**Zn3SeS2 (P3m1): finding the biaxial strain in the (11-20) plane that gives a target mean nearest-neighbour distance**

The question addressed by these PBE calculations in Quantum ESPRESSO 7.5 is at which biaxial strain in the (11-20) plane the mean nearest-neighbour distance of Zn3SeS2 (P3m1) equals 2.3886 Å, within a tolerance of 0.0030 Å. Only the settings -2.4, -1.2, 0, +1.2 and +2.4 % were available for the runs.

Starting from 0 %, the first result is 2.3725 Å. At this point the result is too low. It is known that stretching a crystal usually moves its atoms apart. This points the search toward +2.4 %, where the value is 2.4001 Å.

According to a straight line through the previous two runs, the target lies at about +1.4 %. At +1.2 %, the setting closest to this, the calculation gives 2.3865 Å. The value is close enough to the target, and the search ends after three runs.